## Matching a required density within a set of crystals of space group C2

Here the search runs over 10 crystals of space group C2. The aim is a density of 3.8 g/cm³, within 0.2 g/cm³, and each candidate is calculated separately with MACE-MPA-0 in MACE.

What we know in advance is the mean atomic mass of each candidate, shown in the table below.

```
candidate   mean atomic mass (u)
HfTiGa2As2                  85.9
Fe6CoNiB8                   33.7
Al8Sb4As3P                  59.9
Al5Sb2As2P                  55.9
SrAg4SnO4                   70.2
W3Si5Ge                     85.0
Zn2HgO3                     63.2
KInP2O7                     29.8
Cu5Sn                       72.7
Sr3Cu2PbO6                  57.8
```

Earlier results for crystals of space group C2 show that those with a higher mean atomic mass mostly have a higher density. This guides the choice of the next candidate.

We begin with SrAg4SnO4 and obtain 6.3 g/cm³. Too high. Following the rule of thumb, we choose Al5Sb2As2P, whose mean atomic mass of 55.9 u is lower, and find 3.7 g/cm³. This crystal is therefore the one we were looking for.